I look for the thickness of a film with (001) faces at which the electron affinity of MgO (rock salt) comes to 1.58 eV, within 0.01 eV, using PBEsol in Quantum ESPRESSO. The available settings are 6.3, 8.4, 10.5 and 12.6 Å, and I have no runs between them.

Starting at 6.3 Å, I get 1.75 eV. At the extreme setting used first, the computed value is too high. The remaining settings lie on a single side, and 10.5 Å is taken next. It gives 1.61 eV. I move further in the same direction to 12.6 Å, since the last step was not enough. This gives 1.58 eV. This result is within the tolerance, which ends the search after three runs.